**Solution: choosing among crystals that contain selenium by minimum direct gap**

Out of 9 crystals that contain selenium, we want the one with a minimum direct gap of 2.43 eV, within 0.05 eV. Calculations use PBE0@PBE in GPAW and treat one candidate at a time. Before the calculations, all structures were relaxed with a different method, PBEsol.

As a guide we use the mean atomic mass, known for all candidates and listed below.

```
candidate           mean atomic mass (u)
MgZnSe2 (Cm)                       61.91
ZnCd5Se4S2 (P3m1)                  83.95
Cd3SeS2 (P3m1)                     80.05
MgZn2CdSe4 (Pm)                    72.92
Zn4TeSe2S (Pmm2)                   72.39
Mg6Cd2Se3S5 (P3m1)                 47.99
Zn6TeSe3S2 (C2)                    68.41
ZnCdTeSe (R3m)                     96.09
Mg3CdSeS3 (P3m1)                   45.06
```

In earlier work on crystals that contain selenium, crystals with a higher mean atomic mass mostly had a smaller minimum direct gap. We rely on this trend, within crystals that contain selenium, to pick the next candidate.

The first calculation, for MgZn2CdSe4, gives 2.98 eV. That is too high, so the next candidate has a higher mean atomic mass: ZnCd5Se4S2, with 83.95 u. It gives 2.26 eV. Drawing a straight line through the last two results, we expect the target at a mean atomic mass of roughly 81.35 u. We take Cd3SeS2 (80.05 u) and obtain 2.40 eV. We have found the crystal we were looking for, after three runs.